For Ta2O5 (Cmmm), the pressure is sought at which a change in volume per atom of -0.980 % is obtained, with a tolerance of 0.100 %. All runs were carried out with LDA in Quantum ESPRESSO. Only the settings 1.5, 3, 4.5 and 6 GPa could be sampled in the runs.

The first calculation, at 4.5 GPa, gives -1.772 %. The result falls short of the target. The direction of change cannot be inferred from one run alone, so a second run is made at 1.5 GPa. It gives -0.607 %.

The straight line through the two latest values crosses the target at roughly 2.5 GPa. Accordingly, 3 GPa is chosen as the nearest available setting, and -1.198 % is obtained. The target of -0.980 % lies between the results for 1.5 GPa and 3 GPa, which are neighbouring settings, but neither result is within the tolerance. The closest is 3 GPa, with -1.198 %. Linear interpolation between the two results reaches the target at about 2.4 GPa.